At which share of Sr replaced by Ba does the mean nearest-neighbour distance of Sr2ZnS3 (Pnma) reach 2.5784 Å, within 0.0040 Å? We answer this with PBE calculations in VASP 6.6.1. The calculations cover only the settings 0, 12.5, 62.5, 87.5 and 100 %.

We start the search at 0 %, which gives 2.5721 Å.

With the first run at the outermost setting and its value too low, all remaining settings lie on a single side. The calculation therefore continues with 62.5 %, which yields 2.6160 Å.

The last two runs, joined by a straight line, point to roughly 9 %. We choose 12.5 %, the nearest available setting, and find 2.5812 Å.

This lies within the tolerance, and the search ends after three runs.